Using SIESTA with PBEsol, we search for the pressure at which the lattice parameter a of Nb2W2Mo3 (R3m) equals 3.00 Å, allowing 0.01 Å. Runs can be performed at 0, 5, 10 and 20 GPa, but not at any intermediate setting.

The first calculation, at 0 GPa, yields 3.02 Å. Because pressure usually shortens the lattice parameters, a value that is too high points toward 5 GPa. That run gives 3.00 Å. This lies within the tolerance, which completes the search.